For Si2GeN4 (P2_1/m), the effective hole mass is to be brought to 1.203 mₑ, within 0.005 mₑ, by choice of strain along [001] under uniaxial stress. Each run is a calculation with PBE in GPAW with local orbitals. Runs can be carried out at 0, +0.8, +1.6 and +2.4 % and at no other setting.

Starting at 0 % gives 1.109 mₑ. The first run used a setting at one end of the range, and its value was too low. Only settings on one side remain, so the next run uses +0.8 %. It gives 1.128 mₑ.

Right direction, too short a step. The next run, at +2.4 %, gives 1.204 mₑ. The tolerance is met, so no further run is needed. The interpolated setting for exactly 1.203 mₑ is about +2.379 %.